## Screening crystals that contain oxygen for a specified density

One candidate at a time, the density of 14 crystals that contain oxygen is calculated with HSE06 in the unnamed plane-wave code until one comes to 5.097 g/cm³, within 0.100 g/cm³. The following table gives the known mean atomic mass of every candidate.

```
candidate     structure  mean atomic mass (u)
Ca2SnO4            Pbam                  37.6
MgZnO2             P3m1                  30.4
TiSnO4            I-4m2                  38.4
CuWO4              P2/c                  51.9
Hf2SiSnO8          Immm                  52.6
YInO3               R3c                  50.3
Cd2SnO4            Pbam                  58.2
CaLa2MnO6           R-3                  46.9
Ca2SiGeO6         Fm-3m                  27.7
Ti3SbO2           P-3m1                  49.6
Ca3GeO            Pm-3m                  41.8
Ba2Fe2Se2OF2     I4/mmm                  66.5
YInCO            P6_3mc                  57.9
BaSrO2            P-6m2                  64.2
```

Trend from earlier results, limited to crystals that contain oxygen: higher mean atomic mass, mostly higher density. Candidates are picked accordingly. Starting with BaSrO2 gives a density of 5.734 g/cm³. This is too high, so the next candidate has a lower mean atomic mass: Cd2SnO4, with 58.2 u. It gives 7.633 g/cm³. With Cd2SnO4, the result went the wrong way, so the mean atomic mass is not all that counts. The search goes on from here. To bring the value down, TiSnO4 is taken next, with a lower mean atomic mass of 38.4 u. It gives 5.101 g/cm³. This is the crystal that was looked for, after three runs.